# Which of the crystals of three elements has the wanted minimum direct gap

Which of 13 crystals of three elements has a minimum direct gap of 1.777 eV, within 0.090 eV? The minimum direct gap is calculated with HSE06 in the unnamed code, one candidate at a time. These calculations start from structures already relaxed with PBE+D3(BJ). The following table gives the mean atomic mass, known in advance, for all candidates:

```
candidate        mean atomic mass (u)
Sc2H3Br3 (R32)                  41.58
AlBN2 (Amm2)                    16.45
Ga2TeSe (R3m)                   86.50
Zr2SeS3 (P3m1)                  59.60
Au2SO4 (Fddd)                   70.00
Al2TeSe (R3m)                   65.13
SnBr2F2 (Cmmm)                  63.30
MoTeSe (R3m)                   100.84
GaInTe2 (P-6m2)                109.94
WMoTe4 (P-6m2)                 131.70
In2TeSe (R3m)                  109.05
WTeSe (R3m)                    130.14
Al4PN3 (P-6m2)                  22.62
```

Earlier work on crystals of three elements links mean atomic mass to minimum direct gap. A higher mean atomic mass mostly comes with a smaller minimum direct gap. The choice of candidates follows this.

1. The first candidate is In2TeSe. Its minimum direct gap comes out at 0.662 eV.
2. Since the result is too low, the next choice is Al2TeSe, with a lower mean atomic mass of 65.13 u. The calculation gives 2.060 eV.
3. Drawing a straight line through the last two points gives a mean atomic mass near 74.02 u. Au2SO4, at 70.00 u, is the nearest remaining choice. It yields 2.560 eV.
4. Contrary to the rule of thumb, Au2SO4 moved the result away from the target. The mean atomic mass does not account for everything. More candidates follow. Since the result is too high, the next choice is MoTeSe, with a higher mean atomic mass of 100.84 u. The calculation gives 1.800 eV.

After four runs, MoTeSe reaches 1.800 eV, which meets the target of 1.777 eV.